For ZrTiSi2 (Pmn2_1), I searched for the strain along [100] under uniaxial stress that gives a transverse strain of 0.9 % within 0.1 %, using PBE in VASP. The setting can only take the values -3, -1.5, +1.5 and +3 %.

I began at +1.5 % and got -0.4 %. The last value is too low, and a crystal that is stretched in one direction usually shrinks across it. The next setting is therefore -1.5 %, with a result of 0.5 %. A straight line through the last two runs hits the target at about -2.8 %. The nearest available setting is -3 %, which gives 0.9 %. That is within the tolerance of the target, so the search stops here after three runs.